## Share of O replaced by N as a means of setting the lattice parameter b of LaScSi2O7 (C2)

This entry records the search for the share of O replaced by N at which the lattice parameter b of LaScSi2O7 (C2) reaches 8.860 Å, within 0.009 Å. Each run is an r2SCAN calculation performed in VASP 6.6.1. Calculations are available only at the following settings: 0, 4.76, 7.14 and 14.29 %.

The search begins at 14.29 %, where the result is 8.985 Å.

At the extreme setting used first, the value was too high. This leaves only the settings on one side to be tried. The run at 4.76 % gives 8.854 Å.

The run at 4.76 %, giving 8.854 Å, satisfies the target of 8.860 Å. In all, two runs were made.